Locating the strain along [010] under uniaxial stress at which YSc2N3 (Cmcm) attains a given mean nearest-neighbour distance

The strain along [010] under uniaxial stress at which the mean nearest-neighbour distance of YSc2N3 (Cmcm) attains 2.161 Å, within 0.001 Å, was located by means of PBE calculations in VASP. Runs are available at -2.25, -1.5, -0.75 and 0 % and at no other settings.

An initial calculation at 0 % returned 2.168 Å.

The value obtained so far was too high. Since stretching a crystal usually moves its atoms apart, the next run used -1.5 %, which gave 2.162 Å.

With this value inside the tolerance, the search was concluded.